### Searching crystals that contain tantalum for a given elastic constant C12

Target: an elastic constant C12 of 227.7 GPa, give or take 8.0 GPa. Candidates: 11 crystals that contain tantalum. Method: SevenNet-0 in SevenNet 0.13.0, one crystal per run.

Known formation energies of the candidates, from earlier calculations:

```
candidate,structure,formation energy (eV/atom)
Na2TaNbO6,R3,-2.566
TaNbCo4,F-43m,-0.216
YTaSi2O8,I-4,-2.922
Cs2LuTa2O8,P4/mmm,-2.518
TaC,P-62m,-0.221
LiTaO3,R3c,-2.748
TaNb3C4,Pm-3m,-0.558
TaMoC2,P-3m1,-0.169
Ta3Cr2WC6,P3,0.041
TaPd,P4/nmm,-0.377
TaNbW2,F-43m,-0.208
```

In earlier results for crystals that contain tantalum, formation energy and elastic constant C12 mostly rise together: a higher formation energy, a higher elastic constant C12. That tells us where to look.

1. TaNbCo4 first. Its elastic constant C12 is 180.0 GPa.
2. Below target. Next is Ta3Cr2WC6, with a higher formation energy of 0.041 eV/atom. Result: 231.0 GPa.

That fits, so the search stops with this crystal after two runs.